# Finding the pressure at which CaMgF4 (Cmc2_1) has the lattice parameter a we want

Take CaMgF4 (Cmc2_1). We change its pressure until the lattice parameter a is 3.8201 Å, within 0.0050 Å. The calculations are PBE, done in VASP. The catch is that runs exist for 0, 4, 8 and 16 GPa and for nothing in between.

At 16 GPa, the first run gives 3.7539 Å. Right now we are too low. From physics, pressure usually shortens the lattice parameters. So the next run should use 8 GPa. That run gives 3.7917 Å. Still short of the target, though moving the right way. At 4 GPa we get 3.8193 Å. That meets the target. At 4 GPa the value is 3.8193 Å. It took three runs.